This workflow looks for the biaxial strain in the (001) plane that brings the in-plane stress of NaCl (rock salt) to 0.7 GPa, allowing a deviation of 0.1 GPa, and answers the question with PET-OMAD-S calculations in UPET 0.3.1. Calculations are limited to a fixed set of settings, namely -2.4, -1.2, +1.2 and +2.4 %.

The search begins at −1.2 %, where the calculation gives −0.8 GPa.

The latest result is too low. The next setting is taken from the side indicated by the fact that more stretching needs more tensile stress, so the search proceeds to +2.4 %, where the value is 1.2 GPa.

Following a straight line through the previous two runs, the target should lie near +1.5 %. The nearest setting that can be used is +1.2 %, and it yields 0.7 GPa.

The result is within the tolerance, so the workflow accepts it and stops the search.